**Determination of the pressure required for a given lattice parameter b of InCuI4 (C2/m)**

We determine the pressure for which the lattice parameter b of InCuI4 (C2/m) comes to 3.9635 Å, within 0.0100 Å, by a sequence of calculations with LDA in CP2K. At settings other than 0, 2, 4 and 8 GPa, no runs could be done.

The first run, at 0 GPa, gives 4.0476 Å. It is known that pressure usually shortens the lattice parameters. With the current value too high, the search therefore moves to 4 GPa, where the result is 3.9304 Å. A linear estimate from the last two results places the target near 2.9 GPa. The run is made at 2 GPa, the closest available setting, and yields 3.9829 Å. The target of 3.9635 Å falls between the results for 2 GPa and 4 GPa, two adjacent settings, and outside the tolerance of both. The result for 2 GPa, 3.9829 Å, is the closer. Connecting the two results by a straight line gives about 2.7 GPa as the point where the target is reached.